# Finding the biaxial strain in the (010) plane at which Ti2Ni2SiGe (P2_1/m) reaches a given in-plane stress

At which biaxial strain in the (010) plane would the in-plane stress of Ti2Ni2SiGe (P2_1/m) come to 2.0 GPa, within 0.3 GPa? This was determined by PBEsol calculations in VASP. Calculations could be carried out only at -1, -0.5, +0.5 and +1 %.

The first run, at -1 %, gave -3.0 GPa.

The run left the value too low. As more stretching needs more tensile stress, the setting was moved to -0.5 %, and the result was -1.4 GPa.

A linear estimate from the last two runs put the target at about +0.56 %, so the next run was made at the nearest available setting, +0.5 %. It gave 1.4 GPa.

The direction was right but the distance too short, so +1 % was tried next and gave 2.7 GPa.

The search ended without a setting that met the tolerance. The target of 2.0 GPa lay between the results for the neighbouring settings +0.5 % and +1 %, but neither was close enough. The closer of the two was +0.5 %, with 1.4 GPa. A straight line between the two results reached the target at about +0.73 %.